Search over biaxial strain in its plane for a given minimum direct gap of Si2AsP (single layer)

This part of the data set records a search for the biaxial strain in its plane that brings the minimum direct gap of Si2AsP (single layer) to 2.49 eV, to within 0.02 eV, using calculations with HSE06 in VASP 6.6.1. Structural relaxation was done in a separate, earlier step with PBE, and the values here were computed on the resulting structures. Calculations in this data set can be run only at 0, +1, +2 and +4 %, and no intermediate settings are available.

A first calculation at 0 % returns 2.54 eV. The search began at one end of the settings, where the result turned out too high. Only one direction was left open after that, and the following run, at +2 %, gave 2.39 eV. A straight line through the last two runs reaches the target at about +0.7 %. The nearest available setting is +1 %, and the run there gives 2.50 eV. This meets the target of 2.49 eV within the tolerance, and the search stopped after three runs in total.